Using PBE in the unnamed plane-wave code, I searched for the share of Si replaced by Sn at which Si (diamond) has a bulk modulus of 36.95 GPa, within 3.00 GPa. My runs can be set up at 0, 12.5, 62.5, 75 and 100 % and nowhere else.

I started at 75 %, which gives 43.58 GPa. Since the result is too high and one run cannot show the direction, I ran a second calculation at 62.5 %. The result is 48.79 GPa. A straight line through the two latest runs points to about 91 %. The nearest available setting is 100 %, where I obtained 35.88 GPa. I accepted this value, since it lies within the tolerance, and made no further runs.

The following table repeats each run described above, in the sequence in which it was made.

| share replaced (%) | bulk modulus (GPa) |
|---|---|
| 75 | 43.58 |
| 62.5 | 48.79 |
| 100 | 35.88 |